Let us find the biaxial strain in the (0001) plane at which Si3N4 (P31c) reaches an in-plane stress of -2.2 GPa, to within 0.5 GPa. We try settings one at a time, calculating each with VASP at the PBE level. For this exercise, a calculation can be done at -1, -0.5, +0.5 and +1 %, but not in between or beyond these values.

We start at +1 %. The result is 4.6 GPa. So far the result is too high. Here it helps that more stretching needs more tensile stress. Following that, we move to -0.5 %, which gives -2.4 GPa.

This meets the target of -2.2 GPa within the tolerance, which took two runs in all. If we interpolate between the runs, the value -2.2 GPa itself lies at about -0.457 %.